### Searching crystals that contain sulfur for a given density of states near the Fermi level

Here's the question. We have 9 crystals that contain sulfur. Which one has a density of states near the Fermi level of 0.160 states/eV per atom, within 0.030 states/eV per atom? We calculate the density of states near the Fermi level with LAK in VASP, one candidate at a time. Before these runs, the structures had already been relaxed, using r2SCAN+rVV10. Here's the mean atomic mass of each candidate. That part is known already.

<table>
<tr><th>candidate</th><th>structure</th><th>mean atomic mass (u)</th></tr>
<tr><td>AuS2</td><td>Fmmm</td><td>87.0</td></tr>
<tr><td>CoAsS3</td><td>C2/m</td><td>46.0</td></tr>
<tr><td>In2Ge2S5</td><td>P-3m1</td><td>59.5</td></tr>
<tr><td>NbWTe2S2</td><td>P-6m2</td><td>99.3</td></tr>
<tr><td>Hf2CS2</td><td>I4/mmm</td><td>86.6</td></tr>
<tr><td>VWSe2S2</td><td>P3m1</td><td>76.1</td></tr>
<tr><td>TiWSe2S2</td><td>P3m1</td><td>75.6</td></tr>
<tr><td>Sn2CS2</td><td>I4/mmm</td><td>62.7</td></tr>
<tr><td>NbWS4</td><td>Cm</td><td>67.5</td></tr>
</table>

We look at earlier results for crystals that contain sulfur. Those with a higher mean atomic mass mostly show a higher density of states near the Fermi level. So we choose with that in mind.

We start with TiWSe2S2. Its density of states near the Fermi level comes out at 0.293 states/eV per atom.

That's above the target. We go for a lower mean atomic mass: NbWS4, with 67.5 u. Result: 0.386 states/eV per atom.

With NbWS4 we drifted away from the target. So there's more to it than the mean atomic mass. Let's continue. Since the value is too high, a lower mean atomic mass is looked for. In2Ge2S5 (59.5 u) is chosen and gives 0.172 states/eV per atom.

This crystal fits. The search ends here.